# Search over biaxial strain in the (001) plane for a target density in TaMo (Cmmm)

At which biaxial strain in the (001) plane does the density of TaMo (Cmmm) come to 13.415 g/cm³, within 0.020 g/cm³? Calculations with optB88-vdW in VASP give the answer. Calculations are available only at the following settings: -0.8, 0, +0.8 and +1.6 %.

The search begins with a run at 0 %. The result is 13.636 g/cm³. The value so far is too high. Since stretching a crystal usually lowers its density, the next run moves to +1.6 %, which gives 13.429 g/cm³. That is close enough to the target of 13.415 g/cm³, and the search ends after two runs.